## Matching a set volume per atom for Mg2Si (antifluorite) by varying the strain along [111] under uniaxial stress

To find the strain along [111] under uniaxial stress giving Mg2Si (antifluorite) a volume per atom of 21.06 Å³ (tolerance 0.03 Å³), a series of r2SCAN calculations was carried out in GPAW. Runs can be carried out at -2.4, -1.2, 0, +1.2 and +2.4 %, and nowhere in between.

The first run, at 0 %, gives 21.22 Å³. At this stage the result is too high. It is known that stretching a crystal usually gives it more volume, so the search moved to -2.4 %, which gave 20.89 Å³.

On a linear estimate from the two latest runs, the target lies near -1.2 %. The nearest setting is -1.2 %, giving 21.05 Å³. As this is within the tolerance around the target, the search ends.